Using PBE in SIESTA 5.4.2, we calculate the formation energy of one candidate at a time, looking among 12 crystals that contain lead for one that gives -1.92 eV/atom within 0.10 eV/atom.

From earlier calculations, we already know the volume per atom of each candidate. They are listed here.

```
candidate    structure  volume per atom (Å³)
LaZrGa2Pb2        Amm2                 26.11
Cd7Pb           P4/mmm                 23.16
TaAlPb2O6         Amm2                 12.57
SrZrHfPbO6       F-43m                 14.49
BaZr2PbO6        I-42m                 14.80
Na8InAg3Pb4      P-6m2                 29.09
GaPb6Bi           R-3m                 31.51
ScNbPb2O6       P4/mmm                 13.75
ZrHfPb2O6         P4mm                 14.78
Ba2SnPbO6       P4/mmm                 16.04
ZrPbO4        I4_1/amd                 14.40
CaZr2PbO6       P4/mmm                 14.43
```

For crystals that contain lead, earlier results suggest that a larger volume per atom usually goes with a higher formation energy. This helps us decide which candidate to try.

1. The first candidate is SrZrHfPbO6, and its formation energy comes out as -2.99 eV/atom.
2. To bring the value up toward the target, we try Cd7Pb, with a larger volume per atom of 23.16 Å³. The result is 0.02 eV/atom.
3. A linear estimate from the last two results suggests a volume per atom of about 17.57 Å³. Among the crystals still left, Ba2SnPbO6 is nearest, at 16.04 Å³. Its result is -1.93 eV/atom.

This lies within the tolerance, so the search ends with this crystal.